## Reaching a target mean nearest-neighbour distance in Al7As5P2 (R3m) by adjusting the biaxial strain in the (0001) plane

Using PBE in VASP, we look for the biaxial strain in the (0001) plane that brings the mean nearest-neighbour distance of Al7As5P2 (R3m) to 2.4435 Å, with a tolerance of 0.0010 Å. The available settings are limited to -1, -0.5, 0, +0.5 and +1 %.

The first run, at 0 %, gives 2.4373 Å. Our current value is too low, and stretching a crystal usually moves its atoms apart. The search therefore moves to +1 %, which gives 2.4491 Å. A straight line through the last two runs reaches the target at about +0.53 %. The nearest setting available is +0.5 %, which gives 2.4434 Å. The result falls within the tolerance, so the search is finished after three runs.

Here is a summary of all the runs above, kept in the order in which they were carried out.

| strain (%) | mean nearest-neighbour distance (Å) |
|---|---|
| 0 | 2.4373 |
| 1 | 2.4491 |
| 0.5 | 2.4434 |